A search over crystals of space group P-3m1 for a chosen density of states near the Fermi level

Which of 10 crystals of space group P-3m1 has a density of states near the Fermi level of 0.28 states/eV per atom, give or take 0.01 states/eV per atom? To answer this, we calculate the density of states near the Fermi level of one candidate after another, using WC in Quantum ESPRESSO. All calculations start from structures that were relaxed with PBEsol in a previous step.

The following table shows the known mean atomic mass of all candidates.

<table>
<tr><th>candidate</th><th>mean atomic mass (u)</th></tr>
<tr><td>Co2PtSi6</td><td>53</td></tr>
<tr><td>Co2PdSi6</td><td>44</td></tr>
<tr><td>CuAu2</td><td>152</td></tr>
<tr><td>In3Ni2</td><td>92</td></tr>
<tr><td>LaAl2Ge2</td><td>68</td></tr>
<tr><td>CaAl2Ge2</td><td>48</td></tr>
<tr><td>YAl2Ge2</td><td>58</td></tr>
<tr><td>ZrWN2</td><td>76</td></tr>
<tr><td>Co2NiSi6</td><td>38</td></tr>
<tr><td>ZrMoN2</td><td>54</td></tr>
</table>

For crystals of space group P-3m1, earlier results suggest that a higher mean atomic mass mostly goes with a higher density of states near the Fermi level. This trend helps us decide which candidate to try next.

As a first candidate we take CaAl2Ge2, which gives 0.12 states/eV per atom. Since we are below the target, the next candidate should have a higher mean atomic mass. We choose CuAu2, whose mean atomic mass is 152 u, and get 0.28 states/eV per atom. With this result the search is over, because this crystal is the one being sought.